We seek the strain along [001] under uniaxial stress at which AlRu (CsCl type) has a Fermi velocity of 5.731 ×10⁵ m/s. A deviation of 0.010 ×10⁵ m/s is accepted. The Fermi velocity is calculated with PBEsol, using GPAW. Runs are possible at -3.6, -2.4, -1.2 and 0 %, and at no other setting.

The first run, at −2.4 %, gives 5.694 ×10⁵ m/s. The value is below the target. The direction to move is not yet known, so we try 0 %. The result is 5.631 ×10⁵ m/s.

On a linear estimate, the target lies at about −3.8 %. The nearest setting we can use is −3.6 %. There the value is 5.760 ×10⁵ m/s. The target of 5.731 ×10⁵ m/s falls between the results of −3.6 % and −2.4 %, which are adjacent settings. Both miss the tolerance. We therefore report −3.6 % as the closest, with 5.760 ×10⁵ m/s. A linear estimate gives about −3.1 % for the target.

All runs are collected in the following table. They appear in the order of calculation.

```
strain (%),mean Fermi velocity (×10⁵ m/s)
-2.4,5.694
0,5.631
-3.6,5.760
```